This section determines the pressure at which CoAuAs (P-62m) attains a density of 12.82 g/cm³, with a tolerance of 0.03 g/cm³. All runs use PBEsol in VASP 6.6.1. The available runs are limited to 0, 2.5, 5 and 7.5 GPa.

We begin at 0 GPa. The result is 12.38 g/cm³. The current value is too low. Since pressure raises the density, the setting should move accordingly. The next run uses 5 GPa. Its value is 12.81 g/cm³. This meets the target of 12.82 g/cm³ within the tolerance. The search stops after two runs.